Finding the biaxial strain in the (11-20) plane that gives Hf2Al3Au (R-3m) a chosen density

The question here is which biaxial strain in the (11-20) plane sets the density of Hf2Al3Au (R-3m) to 10.2 g/cm³, within 0.1 g/cm³, and we answer it with LDA calculations in VASP. Only the settings -1.2, 0, +1.2 and +2.4 % are open to calculation.

The first run, at 0 %, gives 10.6 g/cm³. The value so far is too high. Since stretching a crystal usually lowers its density, the next run moves to +2.4 %, which gives 10.2 g/cm³. The value falls within the tolerance, and the search concludes here.